### How the pressure must be set to reach the wanted mean nearest-neighbour distance in MgHgPb3Te5 (R3m)

Task: determine the pressure for which the mean nearest-neighbour distance of MgHgPb3Te5 (R3m) equals 3.024 Å to within 0.005 Å, using rSCAN calculations in VASP 6.6.1. The runs are restricted to 0, 2, 4 and 6 GPa, and no other settings are available.

We start at 0 GPa and obtain 3.129 Å. The value so far is too high. Since pressure usually brings the atoms closer together, the next setting to try is 2 GPa, which gives 3.088 Å. A straight line through the two latest results meets the target near 5.1 GPa, so the next run is at 6 GPa: 3.022 Å. That lies within the tolerance, and the search is complete after three runs.